A worked search: mean nearest-neighbour distance across crystals that contain zinc

Our question: which of 9 crystals that contain zinc has a mean nearest-neighbour distance of 2.815 Å, within 0.030 Å? We calculate the mean nearest-neighbour distance for one candidate at a time, with PBEsol in VASP.

The table below lists the mean atomic mass of each candidate. These values are already known.

| candidate | mean atomic mass (u) |
|---|---|
| MgZnCd2S4 (Amm2) | 55.3 |
| ErZn (CsCl type) | 116.3 |
| Ta3Nb3Zn4 (Amm2) | 108.3 |
| Zn3AlGaN4 (Cc) | 38.8 |
| ZnCrTe2 (Pmmm) | 93.1 |
| Zn5SeS4 (Imm2) | 53.4 |
| Zn4SiSn3P8 (C2) | 55.8 |
| Mg3Zn2SnO6 (Cm) | 34.9 |
| Mg2ZnCdS4 (R-3m) | 44.3 |

Among crystals that contain zinc, a higher mean atomic mass mostly goes with a larger mean nearest-neighbour distance. This guides our choice.

The first candidate is Mg2ZnCdS4. Its mean nearest-neighbour distance comes out at 2.582 Å. With the result below the target, the search moved to Zn4SiSn3P8, whose mean atomic mass is higher at 55.8 u, and obtained 2.351 Å. With Zn4SiSn3P8, we got further from the target, not closer. The rule of thumb failed here. Other factors matter besides the mean atomic mass. The search continues. Since the value is too low, a crystal with a higher mean atomic mass is chosen next. This is ZnCrTe2, with 93.1 u, and it gives 2.805 Å. This is close enough. ZnCrTe2, with 2.805 Å, meets the target. We needed three runs.